**Crystals that contain aluminium: locating a crystal with a prescribed band gap**

To identify a crystal with a band gap of 1.25 eV (tolerance 0.20 eV) among 14 crystals that contain aluminium, r2SCANh calculations were run in VASP 6.6.1 for one candidate at a time. The geometries used here were taken from earlier relaxations with PBE.

The following table gives the mean atomic mass of each candidate, which was available beforehand.

| candidate | mean atomic mass (u) |
|---|---|
| Al3BiO6 (R3) | 38.59 |
| Y2Sc3AlIn2N8 (Pmm2) | 42.58 |
| YSc2AlO6 (R3) | 30.18 |
| ScAl3N4 (Cc) | 22.74 |
| BaZrAl2O6 (R32) | 37.85 |
| MgZnAl4O8 (F-43m) | 23.26 |
| ScAlN2 (P4/mmm) | 24.99 |
| AlF3 (R-3c) | 20.99 |
| ZnAl2O4 (spinel) | 26.19 |
| Sc3AlN4 (Cmmm) | 27.23 |
| InAlSb2 (P-4m2) | 96.33 |
| AlGaIn2Sb4 (R3m) | 101.67 |
| Y2Sc3Al3N8 (Pmm2) | 31.61 |
| ScAl3N4 (Cm) | 22.74 |

Among crystals that contain aluminium, earlier results showed that the band gap was mostly smaller where the mean atomic mass was higher, and candidates were chosen accordingly.

The search began with ScAl3N4 (Cc), which gave 4.94 eV. Since the value exceeded the target, the next candidate had a higher mean atomic mass. This was Y2Sc3AlIn2N8 (42.58 u), which gave 1.97 eV. The value was above the target. A crystal with a higher mean atomic mass, InAlSb2 at 96.33 u, was calculated next and yielded 1.22 eV. With this result, the crystal that was looked for had been found.